**Finding the pressure at which Ni3PtSi2Ge2 (Pm) reaches a target volume per atom**

At which pressure does the volume per atom of Ni3PtSi2Ge2 (Pm) reach 13.76 Å³, within 0.03 Å³? This question is answered by calculations with PBE in SIESTA 5.4.2. Each run must use one of the following settings: 0, 1.5, 3 and 6 GPa.

The first run, at 3 GPa, gives 13.65 Å³. The value obtained so far is too low. Since pressure lowers the volume per atom, the next run uses 1.5 GPa, which gives 13.77 Å³. With this value the target of 13.76 Å³ is met within the tolerance, and the search is finished.